### Finding the thickness of a film with (010) faces that gives TaNbC2 (R-3m) a chosen surface energy

The question is which thickness of a film with (010) faces brings the surface energy of TaNbC2 (R-3m) to 2.971 J/m², within 0.008 J/m². Calculations with PET-OMat-S in UPET 0.3.1 answer it. The set of possible settings is limited to 4.7, 6.3, 7.9 and 9.4 Å.

The first run, at 7.9 Å, gives 2.841 J/m². That is too low. The direction is not yet clear, so a second run follows at 4.7 Å. It gives 2.972 J/m². This run, at 4.7 Å, hits the target with 2.972 J/m².